## Finding the biaxial strain in the (0001) plane at which La5YO9 (P3m1) reaches a target volume per atom

Using MACE-MPA-0+D3(BJ) in MACE, I look for the biaxial strain in the (0001) plane at which La5YO9 (P3m1) reaches a volume per atom of 15.570 Å³, within 0.030 Å³. Runs are available at -2.4, -1.2, 0, +1.2 and +2.4 % and at no other settings.

At 0 %, the result is 15.694 Å³. My current result is too high, and stretching a crystal usually gives it more volume. I therefore chose −2.4 % and obtained 15.391 Å³. A linear estimate from the two latest runs gives about −1.0 %. The closest setting I can use is −1.2 %. It gives 15.551 Å³. The value is close enough to 15.570 Å³, so I end the search after three runs.